The goal is to find, among 9 crystals of space group Imm2 that contain tin, one with a maximum zone-centre phonon frequency without LO shift of 370.1 cm⁻¹ ± 20.0 cm⁻¹. Each candidate is calculated with SevenNet-0 in SevenNet. Known values of bulk modulus from earlier calculations are collected here for all candidates.

| candidate | bulk modulus (GPa) |
|---|---|
| NaLaSn2O6 | 134 |
| Cd2SnTe2Se | 44 |
| SiSn | 54 |
| Si3Ge5Sn2 | 54 |
| Si4Ge5Sn | 63 |
| BaRu2SnO6 | 111 |
| Ti2NbSnO8 | 185 |
| SnPb2Te2Se | 34 |
| CuAuSn2 | 73 |

The choice of candidate follows a trend seen in earlier results for crystals of space group Imm2 that contain tin: a higher bulk modulus mostly comes with a higher maximum zone-centre phonon frequency without LO shift.

Starting with BaRu2SnO6, we obtain a maximum zone-centre phonon frequency without LO shift of 596.1 cm⁻¹.

Too high. The next candidate, Si4Ge5Sn, has a lower bulk modulus of 63 GPa and gives 382.3 cm⁻¹.

This crystal matches the target of 370.1 cm⁻¹, and the search ends after two runs.